The question here is at which strain along [100] under uniaxial stress the density of Al2Ga2As3P (Cm) reaches 4.238 g/cm³, within 0.005 g/cm³. Calculations with r2SCAN in VASP answer it. Keep in mind that we can only run the calculations at -2, -1, 0, +1 and +2 %, so the answer has to be one of those settings.

I started at 0 %, which gives 4.203 g/cm³. The current result is too low, and stretching a crystal usually lowers its density. Putting those two together, the next setting to try was -2 %. It gave 4.253 g/cm³.

Drawing a straight line through the last two results puts the target at roughly -1.4 %. The closest setting I could use is -1 %, and it gives 4.228 g/cm³. The search ends without a match. The target of 4.238 g/cm³ falls between the results for the neighbouring settings -2 % and -1 %, and both miss it by more than the tolerance. -1 % comes closest, with 4.228 g/cm³. Interpolating linearly, the target would be reached at roughly -1.4 %.